Selecting from crystals of four elements by mean nearest-neighbour distance

Problem: which of the 11 crystals of four elements has a mean nearest-neighbour distance of 2.39 Å, to within 0.04 Å? The mean nearest-neighbour distance is calculated with PET-MAD-S 1.6 in UPET, one candidate at a time.

Known values of mean atomic mass for the candidates:

\begin{tabular}{lrr}
\hline
candidate & structure & mean atomic mass (u) \\
\hline
In2H2ClF3 & Fmmm & 40.51 \\
Cr4Mo4CN7 & P3m1 & 43.87 \\
Hg3PtTeSe3 & P4/mmm & 145.17 \\
Sc2Al3BN6 & Cm & 22.14 \\
Sn8Te4Se3S & C2/m & 108.07 \\
ZrHfNb2O8 & Pm & 48.63 \\
Nb2RuWN3 & Imm2 & 73.25 \\
MgZnSi2N4 & Pc & 25.24 \\
Zr2HfNbS8 & C222 & 59.19 \\
Na3In2CoO6 & C2/m & 37.79 \\
Al5GaSb4As2 & Pm & 70.13 \\
\hline
\end{tabular}

In earlier results for crystals of four elements, the mean atomic mass and mean nearest-neighbour distance mostly rise together, a higher mean atomic mass going with a larger mean nearest-neighbour distance. This shapes the choice.

We begin with In2H2ClF3, which gives 2.03 Å. The result is too low, so a crystal with a higher mean atomic mass comes next: Nb2RuWN3, with a mean atomic mass of 73.25 u. It gives 2.12 Å. Too low. We therefore take Sn8Te4Se3S, whose mean atomic mass is higher (108.07 u), and obtain 3.04 Å. Hence the search for the target of 2.39 Å ends after three runs with no match. Both the guiding rule and the results obtained call for a mean atomic mass between 73.25 u and 108.07 u, and none of the candidates still untried meets this. The nearest was Nb2RuWN3's value of 2.12 Å.